A target density among crystals that contain manganese

We look for a crystal among 9 crystals that contain manganese whose density is 10.4 g/cm³, to within 0.2 g/cm³. Candidates are calculated one by one with PBEsol in CP2K. Before the search, we already know the mean atomic mass of each candidate, as listed below.

| candidate | structure | mean atomic mass (u) |
|---|---|---|
| MnPtSiGe | P2_1 | 87.7 |
| MnCu2SnSe4 | Pmm2 | 77.1 |
| MnBiO4 | Cmcm | 54.7 |
| La4MnFeCo2Si4 | I-42m | 74.7 |
| MgMn | CsCl type | 39.6 |
| MnTe | zinc blende | 91.3 |
| Sr3Mn2O8 | R-3m | 38.5 |
| MnPtSb | half-Heusler | 123.9 |
| MnNiSb | half-Heusler | 78.5 |

Among crystals that contain manganese, a higher mean atomic mass has mostly gone with a higher density in earlier results. We use this to pick the next candidate.

1. Starting with La4MnFeCo2Si4, we obtain 6.4 g/cm³.
2. Since the value falls short of the target, MnPtSb was taken next because of its higher mean atomic mass of 123.9 u. The result is 10.4 g/cm³.

The search therefore ends with this crystal.